The number of layers at which MoSe2 (P6_3/mmc) attains a band gap of 1.111 eV, within 0.020 eV, is sought through calculations with r2SCAN+rVV10 in the unnamed code. Values exist only at 1, 2, 3 and 4 layers, with no intermediate settings.

At 3 layers the result is 1.184 eV. The value is too high, and one run does not show which way to go, so 4 layers is tried next: 1.114 eV. As this lies within the tolerance, no further runs are needed. The search took two runs.